Which of 8 films with (010) faces that contain nitrogen has a minimum direct gap of 0.386 eV, within 0.040 eV? The minimum direct gap is calculated for one candidate at a time with LDA in VASP. The table lists the mean nearest-neighbour distance of each candidate as obtained in earlier calculations.

\begin{tabular}{lrrr}
\hline
candidate & crystal structure & film & mean nearest-neighbour distance (Å) \\
\hline
LuScAlN3(010) & Imm2 & 9.0 Å & 2.118 \\
ScInN2(010) & C2/m & 6.4 Å & 2.107 \\
TaSeN(010) & P2\_1/c & 5.7 Å & 2.134 \\
SiGeSnN4(010) & P2\_1/m & 6.2 Å & 1.753 \\
Si2N2O(010) & Cmc2\_1 & 11.0 Å & 1.647 \\
Si2GeN4(010) & P2\_1/m & 7.4 Å & 1.699 \\
GaB2AsN2(010) & Cm & 7.5 Å & 1.668 \\
Li2TaNbN4(010) & C2/m & 6.1 Å & 1.948 \\
\hline
\end{tabular}

For films with (010) faces that contain nitrogen, earlier results indicate that the minimum direct gap mostly falls as the mean nearest-neighbour distance rises: a larger mean nearest-neighbour distance usually means a smaller minimum direct gap. This informs the selection.

The first candidate, SiGeSnN4(010), gives a minimum direct gap of 0.692 eV. The value is too high. Li2TaNbN4(010) is calculated next, because its mean nearest-neighbour distance of 1.948 Å is larger. The result is 1.482 eV. The value for Li2TaNbN4(010) runs against the expected trend, and mean nearest-neighbour distance alone does not determine the outcome. To lower the result, TaSeN(010), with a larger mean nearest-neighbour distance of 2.134 Å, is calculated next: 0.410 eV. This meets the target of 0.386 eV within the tolerance, so the crystal is the one looked for.